Target: a minimum direct gap of 4.19 eV, tolerance 0.20 eV, among 12 crystals of space group C2/m that contain oxygen. The calculations use PBE0@PBE in GPAW and treat one candidate at a time. The geometries are those relaxed beforehand with PBE.

The following list shows the mean atomic mass, known for all candidates.

| candidate | mean atomic mass (u) |
|---|---|
| ZnSnO3 | 46 |
| Y2Si2O7 | 31 |
| Mg3ZnO4 | 25 |
| Mg5HgO6 | 35 |
| GeSn3O8 | 46 |
| Na2CO3 | 18 |
| Al2O3 | 20 |
| Zn2As2O7 | 36 |
| Mg2In2O5 | 40 |
| Pb6Te5O | 158 |
| LuAlO3 | 50 |
| NaAuO2 | 63 |

Earlier results for crystals of space group C2/m that contain oxygen show a trend: as the mean atomic mass grows, the minimum direct gap mostly falls. This trend steers the choice of the next candidate.

The first calculation treats ZnSnO3 and yields 3.09 eV.

The result falls short of the target. We move to a lower mean atomic mass and pick Mg3ZnO4 (25 u), which gives 5.92 eV.

The result exceeds the target. We move to a higher mean atomic mass and pick Mg2In2O5 (40 u), which gives 4.07 eV.

The value falls within the tolerance, which makes this the crystal the search looks for.